# Biaxial strain in the (11-20) plane required for a target density of Li3Al2 (R-3m)

Target: a density of 1.51 g/cm³ for Li3Al2 (R-3m), within 0.01 g/cm³, set by biaxial strain in the (11-20) plane. Runs use PBE in VASP 6.6.1. Settings other than 0, +1.2, +2.4 and +3.6 % are not available.

A first run at 0 % yields 1.54 g/cm³. Because stretching a crystal usually lowers its density, a value that is too high calls for a move to +2.4 %. That setting gives 1.47 g/cm³. The last two runs, joined by a straight line, reach the target at about +1.0 %. The run at +1.2 %, the nearest setting, yields 1.51 g/cm³. This meets the target within the tolerance, and no further runs are needed.